# Determination of the strain along [001] under uniaxial stress at which MgScNO (P4/mmm) reaches a specified density

At which strain along [001] under uniaxial stress does the density of MgScNO (P4/mmm) come to 3.87 g/cm³, to within 0.01 g/cm³? Calculations with PBEsol in VASP are used to answer this. Calculations are available only at the following settings: -2.4, -1.2, 0, +1.2 and +2.4 %.

The initial setting is 0 %, and the corresponding result is 3.93 g/cm³. So far the result is too high. It is known that stretching a crystal usually lowers its density. The search therefore moves to +1.2 %, which yields 3.90 g/cm³. A linear estimate based on the last two results places the target near +2.4 %. The closest setting that can be used is +2.4 %, and it yields 3.88 g/cm³. The deviation from the target is within the tolerance, and the search stops here.